## Exercise: screening crystals that contain selenium for a chosen mean nearest-neighbour distance

Among 10 crystals that contain selenium, which one has a mean nearest-neighbour distance of 2.62 Å, within 0.01 Å? I find out with WC calculations in GPAW 26.7.0, one crystal at a time. The following table gives the known mean atomic mass of every candidate.

<table>
<tr><th>candidate</th><th>structure</th><th>mean atomic mass (u)</th></tr>
<tr><td>Hg6SeS5</td><td>P3m1</td><td>120</td></tr>
<tr><td>Zn4SeS3</td><td>P3m1</td><td>55</td></tr>
<tr><td>Cd3HgSe2S2</td><td>P3m1</td><td>95</td></tr>
<tr><td>Ni2SeS</td><td>R-3m</td><td>57</td></tr>
<tr><td>PtSe</td><td>rock salt</td><td>137</td></tr>
<tr><td>ZnBeSe2</td><td>R3m</td><td>58</td></tr>
<tr><td>Li2AgPSe4</td><td>I-42m</td><td>59</td></tr>
<tr><td>WSe2</td><td>P4_2/mnm</td><td>114</td></tr>
<tr><td>Al3AgAs2Se2</td><td>P-4m2</td><td>62</td></tr>
<tr><td>YSe</td><td>rock salt</td><td>84</td></tr>
</table>

For crystals that contain selenium, a higher mean atomic mass has mostly gone with a larger mean nearest-neighbour distance in earlier results, and this guides my choice.

My first calculation is for Hg6SeS5, which gives 2.56 Å. I need a higher value, so I go to a crystal with a higher mean atomic mass. For PtSe, with 137 u, I get 2.61 Å. This is the crystal I was after, which ends the search.